At which share of Sb replaced by P does the lattice parameter a of Al3Ga2Sb3As2 (Cm) reach 20.4126 Å, within 0.0800 Å? To answer this, we ran PET-OMAD-S calculations in UPET 0.3.1. Keep in mind that results exist only at 0, 33.3, 66.7 and 100 %.

At 33.3 %, the first result is 21.4192 Å. That is too high, and one run doesn't show which way to go, so a second run follows at 66.7 %. It gives 20.8508 Å.

The last two points, joined by a straight line, hit the target at about 92 %. At 100 %, the nearest setting on offer, the result is 20.3762 Å. That counts as a match for the target, and the search ends here after three runs.